Which of 16 crystals of three elements has a mean nearest-neighbour distance of 1.9615 Å, to within 0.0500 Å? The mean nearest-neighbour distance is obtained candidate by candidate from PBE calculations in CP2K 2026.2. The candidates and their previously known mean atomic mass are as follows.

| candidate | structure | mean atomic mass (u) |
|---|---|---|
| TaCu2Ru | P4/mmm | 102 |
| Ba2ZnBi2 | Ibam | 152 |
| Ir4SiGe | R-3m | 145 |
| Sn6Se5S | P2/m | 95 |
| K4Br3Cl | Pm-3m | 54 |
| ScInO3 | R32 | 42 |
| K2SiO3 | C2/c | 26 |
| CoWP | Pnma | 91 |
| CuBS2 | I-42d | 35 |
| In2BAs3 | I-4m2 | 78 |
| Sc3GaN4 | Cm | 33 |
| LaNbO4 | Pmn2_1 | 49 |
| ScRh3B | Pm-3m | 73 |
| LiPt2Sn | P6_3/mmc | 129 |
| SiPbC2 | P3m1 | 65 |
| HfTiC2 | P-6m2 | 63 |

Earlier results for crystals of three elements show that those with a higher mean atomic mass mostly have a larger mean nearest-neighbour distance. This trend guides the choice of candidates.

CoWP is taken first and gives 2.2471 Å. The value lies above the target. The search therefore moves to HfTiC2, with a lower mean atomic mass of 63 u, and obtains 2.2137 Å. A result above the target calls for a crystal with a lower mean atomic mass. The next candidate, ScInO3 (42 u), gives 2.1206 Å. Since the result is too high, Sc3GaN4 is chosen next for its lower mean atomic mass (33 u). Its calculation yields 2.0593 Å. As the result exceeds the target, the next candidate has a lower mean atomic mass. This is K2SiO3, at 26 u, which gives 1.9906 Å. This crystal is therefore the one sought, and the search ends.